The aim is to find the pressure at which the mean nearest-neighbour distance of TaNbAl6 (C2/m) reaches 2.680 Å, within 0.002 Å. Calculations with PBEsol in VASP are used to answer this. At settings other than 0, 2, 4 and 8 GPa, no runs could be done.

We start at 0 GPa, which gives 2.704 Å.
Up to this point the value was too high. It is known that pressure usually brings the atoms closer together, so the search moved to 4 GPa and obtained 2.680 Å.
This meets the target within the tolerance, which ended the search.